This search looks for the biaxial strain in the (0001) plane that brings the in-plane stress of MnFeCo3Ni3 (R-3m) to -4.186 GPa within 0.600 GPa, using LAMMPS 22 Jul 2025 with MEAM. Only the following settings are available for runs: -1.5, -0.75, +0.75 and +1.5 %.

At +1.5 %, the first calculation comes out at 4.625 GPa. We know that more stretching needs more tensile stress. With the current value too high, the workflow steps to +0.75 % and obtains 2.425 GPa.

The last two results, joined by a straight line, point to about -1.50 %. Running at the nearest available setting, -1.5 %, gives -5.659 GPa. A linear estimate from the last two runs suggests -1.09 %. The nearest setting on offer is -0.75 %, and it gives -2.697 GPa. No available setting meets the target. Neighbouring settings -1.5 % and -0.75 % bracket -4.186 GPa, yet both results fall outside the tolerance. Of the two, -1.5 % comes closest at -5.659 GPa, and linear interpolation puts the target near -1.13 %.